We sought, among 16 crystals of two elements, one with a longitudinal speed of sound of 7.13 km/s, within 0.20 km/s. The longitudinal speed of sound was calculated for one candidate at a time, using PET-OMAD-S in UPET 0.3.1. The table below lists the known mean atomic mass of each candidate.

```
candidate           mean atomic mass (u)
WSn2 (P6_222)                     140.42
ZrPt3 (Cu3Au type)                169.12
SrGe2 (CdI2 type)                  77.63
As2Se5 (Fdd2)                      77.81
Mg3W2 (Fmmm)                       88.12
ScZn (CsCl type)                   55.17
Si9Ge (Imm2)                       32.54
SiC (P-6m2)                        20.05
Si11Ge (Pmm2)                      31.80
SrF2 (fluorite)                    41.87
SnO2 (I4_1/amd)                    50.24
NaPb (P4/mmm)                     115.09
SiGe (zinc blende)                 50.36
RhIr3 (Cu3Au type)                169.89
Si5Ge (P3m1)                       35.51
AgPd (P4/mmm)                     107.15
```

For crystals of two elements, earlier results indicate that the longitudinal speed of sound is mostly lower where the mean atomic mass is higher. This served as a guide in the search.

Starting with WSn2, we obtain a longitudinal speed of sound of 4.42 km/s. Being too low, the value calls for a lower mean atomic mass. For As2Se5, with 77.81 u, the result is 1.78 km/s. The result for As2Se5 moved away from the target, contrary to the rule of thumb, so the mean atomic mass is evidently not the only factor. The search continues. Next, SiC was chosen for its lower mean atomic mass of 20.05 u, since the previous value was too low. It yields 11.02 km/s. From the last two results, a straight line meets the target at a mean atomic mass of roughly 44.37 u. Among those left, SrF2 is nearest with 41.87 u, and its result is 5.27 km/s. Assuming a linear relation between the last two points, the target corresponds to a mean atomic mass of roughly 34.81 u. Among the candidates left, Si5Ge is closest at 35.51 u, and it yields 7.18 km/s. The search among crystals stopped here, with the sought crystal identified after five runs.